This entry records a search for the biaxial strain in the (001) plane at which SnO (Pmn2_1) has a strain normal to the plane of −2.562 %, to within 0.300 %. All runs use rVV10 in the unnamed code. No settings other than -2, -1, +1 and +2 % could be computed in this series.

Starting at +1 %, the calculation yielded −1.285 %.

It is known that a crystal that is stretched in a plane usually gets thinner across it. As the present value is too high, the search moved to +2 %, which gave −2.413 %.

This result falls within the accepted tolerance around the target of −2.562 %. No further setting was tested.